Calculations with G0W0@PBE in VASP 6.6.1 are run on 15 crystals of space group R32, one after the other, until one has a band gap of 9.21 eV within 0.20 eV. Before these calculations, all structures had been relaxed with PBEsol. The table below gives the known mean atomic mass for each candidate.

```
candidate	mean atomic mass (u)
MgSiO3	20
SrZrAl2O6	33
LaScAl2O6	33
GaInS3	56
LaYAl2O6	38
KBe2BO3F2	17
AlInO3	38
MgGeO3	29
KTa2AgO6	60
LiBe2BO3F2	14
YInO3	50
YScO3	36
ZnSiO3	28
CdTiO3	42
ScGaO3	33
```

The choice is guided by earlier results for crystals of space group R32. In these, the band gap is mostly smaller where the mean atomic mass is higher.

ZnSiO3 is calculated first. The band gap is 5.51 eV.

This is too low. A crystal with a lower mean atomic mass is next: KBe2BO3F2, with 17 u. It gives 9.27 eV.

That is within the tolerance, so this crystal is the one sought. The search took two runs.